Task: which of 8 films with (111) faces has a surface energy of 0.4 J/m², within 0.1 J/m²? We calculate the surface energy with CHGNet 0.3.0 in the chgnet package, one candidate at a time. The table below shows the mean nearest-neighbour distance for each candidate. These values come from earlier calculations.

| candidate | crystal structure | film | mean nearest-neighbour distance (Å) |
|---|---|---|---|
| Ru(111) | fcc | 15.2 Å | 2.639 |
| Au(111) | fcc | 16.8 Å | 2.910 |
| Ni(111) | fcc | 10.0 Å | 2.464 |
| Co(111) | fcc | 10.0 Å | 2.432 |
| Mo(111) | bcc | 7.3 Å | 2.586 |
| MgTe2(111) | Pa-3 | 4.1 Å | 2.754 |
| Sn(111) | fcc | 8.2 Å | 3.299 |
| FeNi3(111) | Cu3Au type | 8.1 Å | 2.465 |

For films with (111) faces, earlier results show that a larger mean nearest-neighbour distance mostly goes with a lower surface energy. We use this to pick the next candidate.

1. We start with Ru(111). Its surface energy comes out as 1.6 J/m².
2. The result is too high, so we go to a larger mean nearest-neighbour distance. The next candidate is Au(111) (mean nearest-neighbour distance 2.910 Å). We get 0.4 J/m².

This matches the target of 0.4 J/m². The search ends here.